A crystal is sought among 15 crystals of space group P3m1 that contain nitrogen whose density lies within 0.2 g/cm³ of 7.4 g/cm³. The candidates are calculated in turn with r2SCAN, run in VASP 6.6.1. Known mean atomic masses of the candidates:

```
candidate	mean atomic mass (u)
BAsPN	33
GaIn5As3N3	76
B3AsN2	23
ScInAsN	62
InB5Sb4N2	57
TaWCN	98
Zr2CN	52
ScBN2	21
AlGa2N3	35
Al4PN3	23
MgTiN2	25
Ti2VCN2	31
TiNb2Mo3N6	50
B2AsN	28
Ti2CN	30
```

Earlier results for crystals of space group P3m1 that contain nitrogen show that those with a higher mean atomic mass mostly have a higher density. This guides the choice of candidates.

First, BAsPN is calculated, with a density of 3.8 g/cm³. A candidate with a higher mean atomic mass should bring the value up. The next one is ScInAsN, whose mean atomic mass is 62 u, and it gives 5.0 g/cm³. Since the value falls short of the target, we turn to a crystal with a higher mean atomic mass, GaIn5As3N3 (76 u). Its result is 7.4 g/cm³. Its result lies within the tolerance, so this is the crystal that was looked for.